The task is to determine the share of Al replaced by Sc that brings the lattice parameter a of GaAlAs2 (P3m1) to 4.0712 Å within 0.0060 Å. All runs use PET-MAD-S 1.6 in UPET 0.3.1. Calculations can be carried out for 0, 33.3, 66.7 and 100 % only, and at no other setting.

The search starts at 66.7 %, which gives 4.1277 Å. With the value too high and no direction yet known, the next setting is 100 %. Result: 4.1290 Å. The last step went in the wrong direction. The next run is at 33.3 %, on the other side. It gives 4.0744 Å. The result meets the target of 4.0712 Å within tolerance. The search ends after three runs.